Which of 11 crystals that contain molybdenum has a density of states near the Fermi level of 1.039 states/eV per atom, within 0.020 states/eV per atom? To find out, we calculate the density of states near the Fermi level with PBEsol in Quantum ESPRESSO 7.5, one candidate at a time.

The mean atomic mass is already known for every candidate and is listed in the table below.

| candidate | structure | mean atomic mass (u) |
|---|---|---|
| ReMoO6 | P4/mmm | 47.27 |
| FeMoSi2 | P2_1 | 51.99 |
| Hf2MoSi6 | I4/mmm | 69.05 |
| TaWMoP3 | R3 | 92.28 |
| ZrNb2MoN4 | P2/m | 53.63 |
| TiPt4Mo | F-43m | 154.02 |
| TiNbMoN3 | P3m1 | 46.46 |
| RhMo | P4/mmm | 99.43 |
| NbMo4 | R-3m | 95.34 |
| TaMo2 | I4/mmm | 124.28 |
| NaMoO2 | R-3m | 37.73 |

For crystals that contain molybdenum, earlier results show that the mean atomic mass and the density of states near the Fermi level mostly rise together, so that a higher mean atomic mass goes with a higher density of states near the Fermi level. We used this trend to pick the next candidate.

The calculation for NbMo4, the first candidate, gives 0.840 states/eV per atom. The result is below the target. Following the rule of thumb, we turn to a higher mean atomic mass and try TaMo2 (124.28 u), which gives 0.420 states/eV per atom. The result for TaMo2 moved away from the target, against the rule of thumb. So the mean atomic mass is not all that counts, and we continue the search. Since we are below the target, we look for a higher mean atomic mass. For TiPt4Mo it is 154.02 u, and the result is 1.040 states/eV per atom. That matches the target of 1.039 states/eV per atom, and so this crystal is the one sought. The search took three runs in total.